Here the question is at which strain along [001] under uniaxial stress the uniaxial stress of NbCrS4 (Cmmm) comes to 2.154 GPa (within 0.200 GPa). Calculations with PBEsol in GPAW provide the answer. Runs are available at -2, -1, +1 and +2 % and at no other settings.

A first run at -2 % returns -2.417 GPa. The value so far is too low. Since more stretching needs more tensile stress, the next run moved to -1 %, which gave -1.185 GPa. Following a straight line through the two most recent runs, we expect the target around +1.7 %. At +2 %, the nearest available setting, we obtain 2.245 GPa. This is within the tolerance of the target value, so the search ends here after three runs.